Task: among 8 films that contain zirconium, find one with a density of states near the Fermi level of 0.25 states/eV per atom, within 0.04 states/eV per atom. Each candidate is calculated separately with PBEsol in VASP 6.6.1. The table below lists the mean nearest-neighbour distance of every candidate, taken from earlier calculations.

| candidate | crystal structure | film | mean nearest-neighbour distance (Å) |
|---|---|---|---|
| ZrCuSi2(100) | P4/nmm | 7.3 Å | 2.44 |
| ZrTa2C3(001) | I4/mmm | 13.5 Å | 2.19 |
| ZrVWC2(11-20) | R3m | 9.3 Å | 2.06 |
| Zr4CuAg(100) | C2/m | 5.7 Å | 2.79 |
| ZrRuP(10-10) | P-62m | 16.7 Å | 2.51 |
| Zr2CN(11-20) | R-3m | 8.2 Å | 2.20 |
| ZrTiCN(110) | P4/mmm | 9.0 Å | 2.14 |
| Zr3Ti2(0001) | – | 13 Å, Ti at the surface | 2.94 |

Earlier results for films that contain zirconium show that those with a larger mean nearest-neighbour distance mostly have a higher density of states near the Fermi level, and this guides the choice.

1. First, ZrTa2C3(001) is calculated, giving 0.34 states/eV per atom.
2. The result is too high, so the search moves to a smaller mean nearest-neighbour distance. For ZrTiCN(110), with 2.14 Å, the value is 0.26 states/eV per atom.

The search among the candidates therefore ends with this crystal, whose result lies within the tolerance.